# Finding the share of Cd replaced by Mg that gives ZnCdO2 (P-4m2) a desired bulk modulus

For ZnCdO2 (P-4m2), the share of Cd replaced by Mg is sought at which its bulk modulus comes to 109 GPa, within 1 GPa, by means of PBE calculations performed with the unnamed plane-wave code. Calculations are available only at 0, 33.3, 66.7 and 100 %, so the answer can be given only in terms of these settings.

The first setting tried is 33.3 %, which gives 112 GPa. The value lies above the target, but one run alone cannot show which way to go, and a second run at 0 % therefore follows. It gives 109 GPa. With this value inside the tolerance, the search is complete, having taken two runs in total.